**Adjusting the strain along a shortest lattice vector under uniaxial stress to reach a set electron affinity in Sb4Te3Se3 (single layer)**

The strain along a shortest lattice vector under uniaxial stress at which the electron affinity of Sb4Te3Se3 (single layer) attains 4.691 eV, within 0.008 eV, was located by means of PBE calculations in VASP. Runs are available at 0, +0.75, +1.5 and +2.25 % and at no other settings.

The search started at 0 %, where the value obtained was 4.646 eV.
An extreme setting was used for the first run, and its value fell short of the target. The remaining candidates therefore all lay to one side of it. Moving to +0.75 % gave 4.695 eV.
The result is within the tolerance, and no further runs were needed. In total the search took two runs.